For LuYTa2O8 (P2), what biaxial strain in the (010) plane gives a mean nearest-neighbour distance of 1.9844 Å within 0.0010 Å? Calculations with PBEsol, done in VASP, will tell us. The calculations can only be run at the following settings: -2.4, -1.2, 0, +1.2 and +2.4 %.

At +2.4 %, the starting point, the calculation yields 1.9864 Å. The result so far is too high. Since stretching a crystal usually moves its atoms apart, the next setting should lie on the side that corrects this, so we ran +1.2 %, which gave 1.9838 Å.

This result meets the target within the tolerance, so we stopped the search at this point. If we interpolate between the runs, the setting for exactly 1.9844 Å comes out at about +1.48 %.